For TaWMo2N4 (P3m1), the task is to locate the strain along [0001] under uniaxial stress that gives a density of 12.688 g/cm³, with a tolerance of 0.005 g/cm³. The runs are done with PBEsol in VASP. It is worth keeping in mind that the runs are limited to a fixed set of settings, namely -1.5, -1, -0.5 and 0 %.

At 0 %, the starting point, the result is 12.625 g/cm³.

As stretching a crystal usually lowers its density, and the present value is too low, the search moves towards -1 %. With this setting we obtain 12.689 g/cm³. This is within the tolerance of the target, so the search ends here.